The aim is to find, among 11 crystals of space group Pmm2 that contain tin, one with a maximum zone-centre phonon frequency without LO shift of 169.9 cm⁻¹, within 4.0 cm⁻¹. Candidates are calculated one by one with PET-OMat-S in UPET 0.3.1.

The table lists the mean nearest-neighbour distance of each candidate, taken from earlier calculations.

| candidate | mean nearest-neighbour distance (Å) |
|---|---|
| Ni3Au3Sn2 | 2.687 |
| Ni5PdSn2 | 2.592 |
| Ge2SnAs | 2.805 |
| Si3Ge4Sn | 2.451 |
| Co3Ag3Sn2 | 2.665 |
| Ni3Ag3Sn2 | 2.739 |
| In3Cu2Ag2Sn | 2.726 |
| CdSnSeS | 2.683 |
| CuAg5Sn2 | 2.907 |
| ZrAl2Sn | 2.945 |
| Ni3Cu3Sn2 | 2.593 |

In earlier results for crystals of space group Pmm2 that contain tin, mean nearest-neighbour distance and maximum zone-centre phonon frequency without LO shift mostly move in opposite directions. A candidate with a larger mean nearest-neighbour distance is therefore expected to have a lower maximum zone-centre phonon frequency without LO shift. The search starts with Ni3Cu3Sn2, which gives 232.6 cm⁻¹. Above the target. Ni3Ag3Sn2 has a larger mean nearest-neighbour distance, 2.739 Å, and gives 201.1 cm⁻¹. By a straight line through the two latest results, the target lies near a mean nearest-neighbour distance of 2.884 Å. CuAg5Sn2, at 2.907 Å, is nearest and gives 147.2 cm⁻¹. A straight line through the last two results puts the target at a mean nearest-neighbour distance of about 2.836 Å. Ge2SnAs comes nearest among those left, at 2.805 Å, and gives 166.1 cm⁻¹. With 166.1 cm⁻¹, Ge2SnAs meets the target of 169.9 cm⁻¹.